In this exercise we look among 12 crystals with the half-Heusler structure for one with a volume per atom of 16.85 Å³, within 0.30 Å³. The volume per atom is calculated for one candidate at a time with PBEsol in GPAW. Below you find the mean atomic mass of each candidate, taken as known before the search starts.

| candidate | mean atomic mass (u) |
|---|---|
| TiRuTe | 92.2 |
| TiFeSb | 75.2 |
| ZrPtGe | 119.6 |
| LiZnAs | 49.1 |
| CdAuSb | 143.7 |
| InAgAu | 139.9 |
| CdAgSb | 114.0 |
| TaNiSi | 89.2 |
| MgMnBi | 96.1 |
| AlGaCo | 51.9 |
| CdCuSb | 99.2 |
| LiMgP | 20.7 |

Among crystals with the half-Heusler structure, earlier results show that the volume per atom is mostly larger when the mean atomic mass is higher, which gives us a sensible order in which to test the candidates.

As a first candidate we take CdAgSb, which gives 23.30 Å³.

Because the value is above the target, we look for a lower mean atomic mass and take LiZnAs (49.1 u). Its result is 17.03 Å³.

With this result the search is over, because this crystal is the one being sought.